### Finding a crystal with a set electron affinity among films with (11-20) faces

This search covers 12 films with (11-20) faces and looks for an electron affinity of 3.469 eV within 0.060 eV, using HSEsol as implemented in VASP 6.6.1 for one candidate after another. We did not relax the structures again here. They come from an earlier relaxation with PBE. From earlier calculations we already know the band gap of every candidate. Here they are:

| candidate | crystal structure | film | band gap (eV) |
|---|---|---|---|
| In3SbAsP(11-20) | P3m1 | 6.6 Å | 1.0 |
| CdHgSeS(11-20) | P3m1 | 4.3 Å | 2.7 |
| Al2InP3(11-20) | P3m1 | 4.0 Å | 2.9 |
| Sc2AlInN4(11-20) | P3m1 | 5.2 Å | 2.2 |
| SiGe(11-20) | P-3m1 | 7.9 Å, H-capped | 2.0 |
| ScInN2(11-20) | R-3m | 6.6 Å | 1.3 |
| AlGaPN(11-20) | R3m | 5.3 Å | 1.6 |
| BN(11-20) | wurtzite | 5.1 Å | 5.3 |
| In2SbAs(11-20) | P3m1 | 6.8 Å | 1.3 |
| MgZnO2(11-20) | R3m | 4.9 Å | 3.6 |
| HgZnTe2(11-20) | P3m1 | 9.0 Å | 1.8 |
| AlInSbP(11-20) | P3m1 | 8.6 Å | 1.8 |

For films with (11-20) faces, earlier results show an electron affinity that is mostly smaller where the band gap is larger. We let this guide which candidate to try. We start with In3SbAsP(11-20), which gives 4.341 eV. Above target, so we go to CdHgSeS(11-20), whose band gap is larger at 2.7 eV. Result: 3.782 eV. The linear estimate says a band gap of about 3.7 eV. We pick MgZnO2(11-20), whose band gap of 3.6 eV is the closest available, and obtain 3.122 eV. Drawing a straight line through the last two points, we expect the target near a band gap of 3.1 eV. So we take Al2InP3(11-20) (2.9 eV) and get 3.497 eV. That is close enough to 3.469 eV, and this crystal is the one we were after.